Of 10 crystals that contain aluminium, the one whose formation energy equals -0.26 eV/atom to within 0.03 eV/atom is to be identified. Calculations are done singly, with PBE+D4 using CP2K.

The mean nearest-neighbour distance of each candidate is known from earlier calculations and is listed below.

| candidate | mean nearest-neighbour distance (Å) |
|---|---|
| AlGaIn3Sb5 (Cm) | 2.7190 |
| Al2SbAs (Pmn2_1) | 2.5090 |
| Al2PN (Pmc2_1) | 2.0221 |
| Al2SbP (P-4m2) | 2.4674 |
| Al3AsP2 (Imm2) | 2.3756 |
| AlIn2Sb2As (P3m1) | 2.6467 |
| Al4Cu (I4/mmm) | 2.6781 |
| CaLiAlAs2 (Pmmm) | 2.6477 |
| Al3InSb2As2 (Amm2) | 2.5605 |
| Al3AsN2 (Imm2) | 1.9867 |

In earlier work on crystals that contain aluminium, crystals with a larger mean nearest-neighbour distance have mostly shown a higher formation energy. The next candidate is chosen with this in mind.

The first calculation, for Al3InSb2As2, yielded -0.19 eV/atom.

The result exceeds the target. The next candidate is therefore Al2SbAs, whose mean nearest-neighbour distance is smaller at 2.5090 Å. Its result was -0.25 eV/atom.

This identifies the crystal in question, and no further candidates were examined.